The aim is to find, among 9 crystals that contain sulfur, a crystal whose longitudinal speed of sound is 2.904 km/s within 0.080 km/s. Each candidate is calculated in turn with PET-MAD-S 1.6 in UPET.

Known for all candidates is the mean atomic mass, listed here:

```
candidate    structure  mean atomic mass (u)
Hg4TeSeS2         P3m1                134.13
Cu2SiSeS2         Imm2                 49.71
CdSnPb2S4       P4/mmm                 96.72
NaBiSeS            R3m                 85.75
Cd4HgTe4S         Imm2                119.27
Cd12TeSeS10         P1                 78.17
MgZn2SeS2         P3m1                 49.69
Mg3CdTeSeS2       Pmm2                 57.00
Cd5TeS4            R3m                 81.79
```

Within crystals that contain sulfur, mean atomic mass and longitudinal speed of sound mostly move in opposite directions in earlier results, with a higher mean atomic mass giving a lower longitudinal speed of sound. This guides which candidate comes next.

1. Cd5TeS4 comes first. Its longitudinal speed of sound is 3.867 km/s.
2. The result is too high. Next is Cd4HgTe4S, whose mean atomic mass is higher at 119.27 u, and it gives 3.093 km/s.
3. A straight line through the last two results puts the target at a mean atomic mass of about 128.42 u. Of those left, Hg4TeSeS2 comes nearest (134.13 u), and it gives 2.940 km/s.

Its result matches the target of 2.904 km/s within the tolerance, and the search stops after three runs.